At which biaxial strain in the (001) plane does the longitudinal speed of sound of GaSb (zinc blende) reach 4.020 km/s, within 0.008 km/s? I answer this question with PBEsol calculations in Quantum ESPRESSO 7.5. I can only run the calculation at the following settings: -2, -1, 0, +1 and +2 %.

A run at 0 % comes first, and it yields 4.078 km/s. The value so far is too high, but I do not yet know which way to go. A second run at +1 % gives 4.040 km/s. Going in the same direction, I try +2 % next, since the last step did not go far enough. It gives 4.002 km/s. No setting meets the tolerance. The target of 4.020 km/s lies between the results for +1 % and +2 %, which are neighbours, but neither is close enough. The closest is +2 %, with 4.002 km/s. A straight line between the two results reaches the target at about +1.5 %.